The aim is to find the pressure that brings the lattice parameter a of Co2Ir (I4/mmm) to 2.589 Å, to within 0.001 Å. Each run is a calculation with PBEsol in GPAW 26.7.0. Calculations are available only at 0, 2.5, 5 and 10 GPa.

At 0 GPa, the first calculation gives 2.603 Å. So far the value is too high. It is known that pressure usually shortens the lattice parameters, and this points to 2.5 GPa as the next setting. The calculation there gives 2.596 Å. By a linear estimate from the last two runs, the target lies at about 5.0 GPa. The closest setting that can be used is 5 GPa, and it gives 2.589 Å. That is close enough to the target of 2.589 Å, and the search stops here.